# Minimum direct gap of SnO (P4/nmm) as a function of biaxial strain in the (001) plane

This section determines the biaxial strain in the (001) plane at which the minimum direct gap of SnO (P4/nmm) reaches 2.05 eV, within 0.01 eV, using rVV10 calculations in the unnamed plane-wave code. Runs can be carried out at -2, -1, 0, +1 and +2 %, and at no other setting.

At 0 %, the initial run gives 2.02 eV.

To learn which way to move from a value below the target, a second calculation is carried out at −1 %. It gives 2.04 eV.

The result therefore matches the target of 2.05 eV within the tolerance, and no further runs are needed.